Finding the share of Cs replaced by Rb that gives Cs2BrCl (P4/mmm) a desired lattice parameter a

To find out which share of Cs replaced by Rb gives Cs2BrCl (P4/mmm) a lattice parameter a of 4.9553 Å, within 0.0100 Å, we carry out a series of PBE+D3 calculations in CP2K. Calculations are available only at the following settings: 0, 25, 50, 75 and 100 %.

We begin at 25 % and obtain 5.0998 Å.
This is too high, and from one run alone we cannot tell which way to go. A second run at 0 % gives 5.1762 Å.
The last two runs, joined by a straight line, suggest about 72 %. We therefore try 75 %, the nearest available setting, which gives 4.9531 Å.
The result lies within the tolerance of the target value, so no further runs are needed.